## Search over biaxial strain in the (110) plane for a given density of Cu2ZnSnSe4 (I-4)

The question addressed here is at which biaxial strain in the (110) plane the density of Cu2ZnSnSe4 (I-4) comes to 5.707 g/cm³, allowing a deviation of 0.010 g/cm³. Calculations with PBEsol, run in VASP, are used to answer it. The settings available for runs are 0, +0.75, +1.5 and +2.25 %, and each run uses exactly one of them.

A first calculation at 0 % returns 5.730 g/cm³. The result up to here was too high. Given that stretching a crystal usually lowers its density, the appropriate next setting was +1.5 %, and it gave 5.632 g/cm³. The target now lies between the results at 0 % and +1.5 %, so the next run is at +0.75 %, between the two, and gives 5.681 g/cm³. No setting met the tolerance. 0 % and +0.75 % are neighbouring settings whose results lie on either side of the target of 5.707 g/cm³, but neither comes close enough. The closer of the two is 0 %, with 5.730 g/cm³, and a straight line between the two results reaches the target at about +0.35 %.